Problem: at which biaxial strain in the (0001) plane does the in-plane stress of CdS (wurtzite) reach 0.71 GPa, within 0.10 GPa? We answer this with PET-OMat-S calculations in UPET. Calculations are available only at the following settings: -1.5, -0.75, +0.75 and +1.5 %.

Starting at -0.75 %, the calculation yields -0.67 GPa. So far the result is too low. We know that more stretching needs more tensile stress. Following that, the next run uses +1.5 % and yields 1.28 GPa.

Fitting a straight line to the last two results puts the target at roughly +0.84 %. Running at +0.75 %, the nearest setting, gives 0.65 GPa. We have reached the target of 0.71 GPa within the tolerance, so we stop.